The question here is at which biaxial strain in the (001) plane the volume per atom of V6O13 (C2/m) reaches 11.98 Å³, within 0.01 Å³, and we answer it with CHGNet 0.3.0 calculations in the chgnet package. What we have to work with is a fixed set of settings, namely -1.5, -1, -0.5 and 0 %.

Our opening run at 0 % yields 12.13 Å³.

What we have so far is too high. Physics helps here: stretching a crystal usually gives it more volume. Following that, the next setting is -0.5 %, and it gives 12.06 Å³.

Following a straight line through the last two results lands us near -1.07 %. Running at the closest setting, -1 %, we get 11.98 Å³.

So we have hit the target of 11.98 Å³ within the tolerance, and it took three runs in total.